Matching a required bulk modulus within a set of crystals that contain sulfur

Here is a search problem. Which of these 9 crystals that contain sulfur has a bulk modulus of 39.76 GPa to within 4.00 GPa? We answer it with MACE at the MACE-MPA-0+D3(BJ) level, one candidate after another. The table below lists the volume per atom of each candidate, known from earlier calculations.

| candidate | structure | volume per atom (Å³) |
|---|---|---|
| MoSnS4 | P-6m2 | 19.5 |
| MnReS4 | P-1 | 17.5 |
| Li4Nb4SO7 | Cm | 10.5 |
| LaLuS3 | P2_1/m | 24.7 |
| TiSnS4 | P3m1 | 20.6 |
| Y2Cu2SeSO2 | Imma | 15.4 |
| Sb2SeSI2 | Pmn2_1 | 30.9 |
| In2SeS | P-6m2 | 28.7 |
| Lu4SO5 | C2 | 14.7 |

For crystals that contain sulfur, earlier results show the volume per atom and the bulk modulus mostly moving in opposite directions, so a larger volume per atom suggests a lower bulk modulus. That guides our choice.

The first candidate is MoSnS4. Its bulk modulus comes out as 59.44 GPa.

Too high a result points to a larger volume per atom, and LaLuS3, at 24.7 Å³, is calculated next, yielding 55.44 GPa.

Since the result exceeds the target, the next candidate has a larger volume per atom. This is In2SeS (28.7 Å³), which gives 33.19 GPa.

At this point the exercise has a clear outcome. Following the rule, the wanted crystal should have a volume per atom from 24.7 Å³ to 28.7 Å³, but no untried candidate lies in that interval. Of the crystals we did compute, In2SeS came nearest, with 33.19 GPa. In all, the search took three runs.